### Search for the share of Se replaced by S that gives CdSe (zinc blende) a target density

At which share of Se replaced by S does CdSe (zinc blende) have a density of 5.084 g/cm³? A deviation of up to 0.040 g/cm³ is accepted. The search uses PBEsol calculations run in Quantum ESPRESSO. Only the settings 0, 25, 50, 75 and 100 % are available for runs.

The first setting is 0 %. It yields 5.632 g/cm³. The first run used a setting at one end of the range. Its result was too high. Only settings on one side now remain. The next run uses 25 %. It gives 5.456 g/cm³.

The last two results define a straight line. It meets the target near 78 %. The next run is at 75 %, the nearest available setting, and gives 5.059 g/cm³. This value is within the tolerance around the target of 5.084 g/cm³. The search is complete after three runs.